# Finding the share of As replaced by P at which AlAs (rock salt) reaches a target bulk modulus

Target: a bulk modulus of 107.2 GPa for AlAs (rock salt), within 1.0 GPa. Setting to vary: share of As replaced by P. Each value is calculated with PBEsol in VASP. The setting is limited to a fixed set. It can take 0, 25, 50, 75 and 100 %, and nothing in between.

First run: 0 %. Result: 88.6 GPa. As the first run was made at an end of the range and fell short, there is just one direction left to explore. Trying 50 % gives 98.6 GPa. Draw a straight line through the last two points. It hits the target near 93 %. The next run is at 100 % and gives 109.6 GPa. So the answer lies between 50 % and 100 %. Next we try 75 %. Result: 103.8 GPa. The search ends without a match. The target of 107.2 GPa falls between the results for 75 % and 100 %. These are neighbouring settings, but both miss the tolerance. We report 100 %, which gives 109.6 GPa. Linear interpolation puts the target near 90 %.